For AlInO3 (Imma), I searched for the biaxial strain in the (010) plane that gives a minimum direct gap of 3.45 eV within 0.02 eV, using GLLB-SC in GPAW. All calculations use structures relaxed previously with PBE. The setting can only take the values -2, -1, 0, +1 and +2 %.

I began at −2 % and got 3.87 eV.

Too high at the extreme setting means the remaining settings are all on one side. The next run uses 0 % and returns 3.71 eV.

Right direction, too short. Going further, to +2 %, gives 3.46 eV.

The target was 3.45 eV, and this result is within the tolerance, which ends the search.

Below is the complete record of runs, in chronological order.

\begin{tabular}{lr}
\hline
strain (\%) & minimum direct gap (eV) \\
\hline
-2 & 3.87 \\
0 & 3.71 \\
2 & 3.46 \\
\hline
\end{tabular}